Objective: one of 10 crystals that contain selenium with a density of 4.0 g/cm³, to within 0.1 g/cm³. Method: PET-OMat-S in UPET 0.3.1, one candidate per run. The following table lists the known mean atomic mass of each candidate.

```json
[
  {"candidate": "Pb3TeSe2", "structure": "I4/mmm", "mean atomic mass (u)": 151},
  {"candidate": "GaAgHg2Se4", "structure": "I-42m", "mean atomic mass (u)": 112},
  {"candidate": "Pb5SeS4", "structure": "I-4m2", "mean atomic mass (u)": 124},
  {"candidate": "Cd4TeSe2S", "structure": "P1", "mean atomic mass (u)": 96},
  {"candidate": "Cd8Te3SeS4", "structure": "P3m1", "mean atomic mass (u)": 93},
  {"candidate": "Al4CdAs4Se", "structure": "R3m", "mean atomic mass (u)": 60},
  {"candidate": "GeSeS", "structure": "Imma", "mean atomic mass (u)": 61},
  {"candidate": "Li2TaNbSe6", "structure": "P4/m", "mean atomic mass (u)": 76},
  {"candidate": "GeSn2TeSe3", "structure": "Cm", "mean atomic mass (u)": 96},
  {"candidate": "Rb3VSe4", "structure": "I-42m", "mean atomic mass (u)": 78}
]
```

For crystals that contain selenium, a higher density is mostly found together with a higher mean atomic mass, according to earlier results. Candidates are chosen accordingly.

Starting with GeSn2TeSe3, the density is 5.7 g/cm³. The next candidate, Al4CdAs4Se, has a lower mean atomic mass of 60 u, chosen because the last result was too high. Its result is 4.0 g/cm³. Al4CdAs4Se meets the target with 4.0 g/cm³ (target 4.0 g/cm³), after two runs.